Screening crystals of space group R-3 for a specified density

The search covers 8 crystals of space group R-3, of which one with a density of 5.8 g/cm³, to within 0.1 g/cm³, is required. Each candidate is calculated individually with PBE in Quantum ESPRESSO. The mean atomic mass of each candidate, already known, is listed in the following table.

| candidate | mean atomic mass (u) |
|---|---|
| W6Mo | 171.3 |
| W3MoO12 | 52.5 |
| Sr3Au2 | 131.4 |
| NaSbO3 | 38.5 |
| C | 12.0 |
| ZnSnO3 | 46.4 |
| Li2TaNbO6 | 38.4 |
| VMnO3 | 30.8 |

In earlier results for crystals of space group R-3, the mean atomic mass and the density mostly rise together, those with a higher mean atomic mass having a higher density. This serves as a guide to the choice.

The first candidate is Sr3Au2, for which the density comes out as 6.4 g/cm³.

The result lies above the target. A candidate with a lower mean atomic mass is therefore selected, namely ZnSnO3, at 46.4 u, and its calculation yields 6.5 g/cm³.

With ZnSnO3, the result moves away from the target, in contrast to what the rule of thumb suggests. Since the mean atomic mass is clearly not decisive by itself, the search is continued. To lower the result, the search moves to a lower mean atomic mass, selecting Li2TaNbO6 (38.4 u). The value obtained is 5.9 g/cm³.

Accordingly, this is the crystal that was looked for, and no further candidates need be examined.